Search among crystals that contain zinc for a given effective electron mass

The search is for a crystal among 10 crystals that contain zinc whose effective electron mass is 0.324 mₑ within 0.009 mₑ. Calculations with RPBE in SIESTA are done for one candidate at a time. Structural relaxation was done separately with PBE, and the relaxed structures were used as input.

For each candidate, band gap is already known from earlier calculations and is listed here:

| candidate | band gap (eV) |
|---|---|
| ZnBe5O6 (Cm) | 4.212 |
| MgZn6O7 (Cm) | 1.249 |
| ZnSiN2 (P3m1) | 0.700 |
| MgZn4Te5 (R3m) | 1.501 |
| K2Zn3P2Br2 (Ima2) | 2.452 |
| ZnCdPb6Se8 (P2/m) | 0.621 |
| Mg2ZnHgTe4 (R3m) | 0.900 |
| Mg5ZnO6 (P2/m) | 3.598 |
| Mg2Zn2HgTe5 (R3m) | 0.889 |
| MgZnSiGeO6 (R3) | 3.530 |

Previous results on crystals that contain zinc were used as a guide. For these, a larger band gap has mostly been accompanied by a larger effective electron mass.

Mg2ZnHgTe4 was calculated first and gives 0.098 mₑ.

The value is too low. A candidate with a larger band gap, MgZnSiGeO6 at 3.530 eV, was calculated next and yields 0.325 mₑ.

The search therefore stops here, since this is the crystal that was sought.